### How the lattice parameter a of Ge5C7 (P3m1) responds to pressure

The aim is to find the pressure at which the lattice parameter a of Ge5C7 (P3m1) reaches 2.9053 Å, within 0.0010 Å. Calculations with GFN1-xTB in tblite 0.8.0 answer this. The set of possible settings was limited to 0, 1, 2 and 4 GPa.

Run one is at 4 GPa, with a result of 2.8821 Å. The result so far is too low. It is known that pressure usually shortens the lattice parameters. The next run therefore uses 1 GPa. It gives 2.8989 Å. By a linear estimate, the target lies at roughly -0.1 GPa. The run is made at 0 GPa, the nearest available setting. It returns 2.9050 Å. The tolerance is met, and the search stops after three runs.